To find the crystal among 10 crystals that contain zirconium whose minimum direct gap is 1.521 eV, within 0.030 eV, the candidates were calculated one by one with CP2K at the optB88-vdW level. All calculations were done on structures that had previously been relaxed with r2SCAN+D3(BJ).

Each candidate is listed below together with its mean atomic mass, which was known in advance.

```
candidate   structure  mean atomic mass (u)
Zr2HfS6         P-3m1                    61
ZrO2             R-3m                    41
ZrHfSn2S8          Pm                    64
ZrHf2TiSe8         P2                    94
ZrS2             R-3m                    52
ZrHf2SeS5        P3m1                    76
ZrHf2Te2S4       C2/m                    92
ZrSe3          P2_1/m                    82
ZrSe2            R-3m                    83
ZrHf2Se4S2         Cm                    92
```

Among crystals that contain zirconium, previous results suggest that when the mean atomic mass is higher, the minimum direct gap is mostly smaller, so this relation was used to select candidates.

1. The first candidate is ZrSe2, whose minimum direct gap comes out as 1.063 eV.
2. Since the result is too low, I chose a crystal with a lower mean atomic mass next, namely ZrHf2SeS5 (76 u), and it gives 1.116 eV.
3. This is too low, so the next candidate should have a lower mean atomic mass: ZrHfSn2S8, with a mean atomic mass of 64 u, which gives 1.260 eV.
4. A linear estimate from the last two results places the target near a mean atomic mass of 42 u. Among the candidates left, ZrO2 is closest at 41 u, and its result is 4.237 eV.
5. Drawing a straight line through the last two results, the target would be reached at a mean atomic mass of about 62 u, so the nearest remaining candidate, Zr2HfS6 (61 u), was calculated next and gives 1.522 eV.

As this falls within the allowed deviation from 1.521 eV, this crystal is the one that was sought, and the search stopped here.